I had 9 bismuth vacancies in crystals that contain bismuth and wanted one with a defect formation energy of 1.5 eV, give or take 0.1 eV. Using PET-OMat-S+D3(BJ) in UPET, I calculated the defect formation energy for one candidate after another. I started from earlier calculations, which provide the maximum shift of a host atom of every candidate, as listed below.

| candidate | crystal structure | defect | max. shift of a host atom (Å) |
|---|---|---|---|
| Bi3TeSe2 | P3m1 | Bi vacancy (site 6 of 6), cell of 35 atoms | 0.190 |
| Bi2Sb2Te3S3 | R3m | Bi vacancy (next to 6 S), cell of 29 atoms | 0.745 |
| Bi2Te3 | – | Bi vacancy, sheet, cell of 34 atoms | 0.324 |
| Bi3SbTe5S | Pm | Bi vacancy (site 2 of 3), cell of 29 atoms | 0.277 |
| Na3Bi | P6_3/mmc | Bi vacancy, cell of 23 atoms | 0.148 |
| Bi5SbTe6 | P3m1 | Bi vacancy (site 2 of 5), cell of 35 atoms | 0.164 |
| Bi2Sb2Te5Se | R3m | Bi vacancy (site 1 of 2), cell of 29 atoms | 0.211 |
| LiRuBi2O6 | R3 | Bi vacancy (site 1 of 2), cell of 29 atoms | 0.678 |
| Bi4Se3 | R-3m | Bi vacancy (next to 6 Se), cell of 27 atoms | 0.264 |

Earlier results for bismuth vacancies in crystals that contain bismuth show that those with a larger maximum shift of a host atom mostly have a higher defect formation energy, and I used this to guide my choice.

The first candidate is the Bi vacancy in Bi5SbTe6, and its defect formation energy comes out as 1.3 eV. Since the value is too low, I chose the Bi vacancy in Bi2Sb2Te5Se, with a maximum shift of a host atom of 0.211 Å, which is larger. The result is 2.0 eV. A linear estimate points to a maximum shift of a host atom of roughly 0.177 Å. Among the remaining crystals, the Bi vacancy in Bi3TeSe2 is closest at 0.190 Å, and its result is 1.6 eV. This is the crystal I was looking for, and the search ends after three runs.